Finding the pressure that gives Al2CoNi (P4/mmm) the wanted volume per atom

Problem: at which pressure does the volume per atom of Al2CoNi (P4/mmm) reach 10.90 Å³, to within 0.04 Å³? We answer this with r2SCAN calculations in the unnamed code. Keep in mind that calculations are available only at 0, 4, 8, 12 and 16 GPa, so the answer has to be one of these settings.

Starting at 0 GPa, we find 11.51 Å³. So far the result is too high. Recall that pressure lowers the volume per atom. Following that, we try 4 GPa next and obtain 11.27 Å³. A linear estimate from the last two points puts the target near 10.2 GPa. We take the closest setting, 12 GPa, and obtain 10.87 Å³. This meets the target of 10.90 Å³ within the tolerance, so no further runs are needed.

For reference, here are all the runs in the order they were carried out.

```
pressure (GPa)	volume per atom (Å³)
0	11.51
4	11.27
12	10.87
```